I want the share of Zn replaced by Cu at which Zn4Te3S (P-43m) has a lattice parameter a of 5.8999 Å, to within 0.0030 Å. The runs are PET-MAD-S 1.6 calculations in UPET 0.3.1. Runs are possible at 0, 6.25, 12.5 and 25 % only, so I have to work with those points.

At 25 % the first run gives 5.8639 Å. With the first run at an end of the range and its value too low, only settings on one side remain. I tried 6.25 % and got 5.9146 Å.

The linear estimate from the last two runs is about 11.7 %. Nearest setting available: 12.5 %. Result: 5.8981 Å. That is within the tolerance, so I stop here after three runs.